For ScMn2InO6 (P-3m1), the aim is a maximum atomic spin moment of 3.357 μB within 0.006 μB. The biaxial strain in the (0001) plane is varied, and each setting is calculated with PBEsol in VASP 6.6.1. The calculations are restricted to the following settings: -3.6, -2.4, -1.2 and 0 %.

The first run, at 0 %, gives 3.371 μB. Since the value from the first run is too high and that run already used the end of the range, every remaining candidate lies on one side. The next candidate, -2.4 %, gives 3.282 μB. The values at -2.4 % and 0 % lie on opposite sides of the target, so -1.2 % is chosen next. The result is 3.355 μB. The result is close enough to the target of 3.357 μB, and the search stops after three runs. An interpolation between the calculated points places the exact value of 3.357 μB near -1.05 %.